This part of the work searches over biaxial strain in the (0001) plane for ZnBeTeSe (R3m) until its density matches 5.34 g/cm³ to within 0.02 g/cm³, using PET-MAD-S 1.6 calculations in UPET. The available settings are -3, -2, -1 and 0 %, and nothing in between can be run.

Starting from 0 %, we get 5.15 g/cm³. Our current value is too low, and stretching a crystal usually lowers its density. That tells us which side to search, so the next setting was −1 %, giving 5.23 g/cm³. From the last two points, a straight line hits the target at roughly −2.4 %. The closest setting on offer is −2 %, with a result of 5.31 g/cm³. The last step helped but did not reach the target, so we continued to −3 %. The result is 5.40 g/cm³. We have run out of settings to try. −3 % and −2 % sit next to each other and their results straddle 5.34 g/cm³, but neither is close enough. The better of the two is −2 %, giving 5.31 g/cm³. A linear estimate places the target near −2.3 %.

The table below lists every run described above, in the order in which it was done.

| strain (%) | density (g/cm³) |
|---|---|
| 0 | 5.15 |
| −1 | 5.23 |
| −2 | 5.31 |
| −3 | 5.40 |